### Searching among crystals of three elements for a given formation energy

Among 12 crystals of three elements, we seek one whose formation energy is -0.56 eV/atom, to within 0.07 eV/atom. Each candidate is calculated in turn with SevenNet-l3i5, using SevenNet.

The mean nearest-neighbour distance of each candidate is known from earlier calculations and is listed in the following table.

```
candidate  structure  mean nearest-neighbour distance (Å)
Sn4PbS5       I4/mmm                                 2.89
In2SbP         P-4m2                                 2.69
SiGe2Pb        P-4m2                                 2.53
Ga3SbAs2        P3m1                                 2.51
CaNdMg4        F-43m                                 3.26
CuScO2          R-3m                                 1.91
Co3NiCu4          Pm                                 2.48
HgHF          P4/nmm                                 2.23
Sc3In2N5      I4/mmm                                 2.26
Ti3NbN4        Pm-3m                                 2.16
CoCu5Sn6         R-3                                 2.56
HfWN2          P-6m2                                 2.25
```

Since earlier results for crystals of three elements show that a larger mean nearest-neighbour distance mostly accompanies a higher formation energy, we let the mean nearest-neighbour distance guide the choice.

The first candidate is Co3NiCu4. Its formation energy comes out as 0.07 eV/atom. Since the value is too high, the next candidate should have a smaller mean nearest-neighbour distance. We choose Ti3NbN4 (2.16 Å), which gives -1.56 eV/atom. A straight line through the last two results puts the target at a mean nearest-neighbour distance of about 2.36 Å. Of the remaining candidates, Sc3In2N5 comes nearest (2.26 Å), and it gives -1.05 eV/atom. The closest result of the search was -1.05 eV/atom, obtained for Sc3In2N5. It does not complete the exercise, however. The rule applied throughout, combined with the results so far, confines the wanted mean nearest-neighbour distance to the interval from 2.26 Å to 2.48 Å, and no untried candidate has a value there. After three runs, the search is ended without a crystal being found.